Candidates are drawn from 10 crystals that contain nitrogen, and for each in turn the band gap is calculated with r2SCAN in the unnamed code. The aim is a value of 5.27 eV, within 0.20 eV. The candidates and their known mean atomic masses are listed here.

| candidate | mean atomic mass (u) |
|---|---|
| Si3N4 (P31c) | 20.0 |
| GaN (P6_3/mmc) | 41.9 |
| GaN (NiAs type) | 41.9 |
| BH12C3N (R3m) | 4.3 |
| TaN (WC type) | 97.5 |
| LaN (rock salt) | 76.5 |
| Sr3SbN (Pm-3m) | 79.7 |
| BN (P6_3mc) | 12.4 |
| GaInN2 (Cm) | 53.1 |
| BN (Amm2) | 12.4 |

Among crystals that contain nitrogen, a higher mean atomic mass has mostly gone with a smaller band gap in earlier results, and the choice is guided by this.

1. For GaN (NiAs type), the first candidate, the band gap comes out at 1.91 eV.
2. The value lies below the target, so BN (P6_3mc), whose mean atomic mass of 12.4 u is lower, is calculated next, giving 6.08 eV.
3. A straight line through the last two results puts the target at a mean atomic mass of about 18.1 u. Of the candidates left, Si3N4 comes nearest (20.0 u), and it gives 5.34 eV.

With 5.34 eV, Si3N4 satisfies the target of 5.27 eV, after three runs.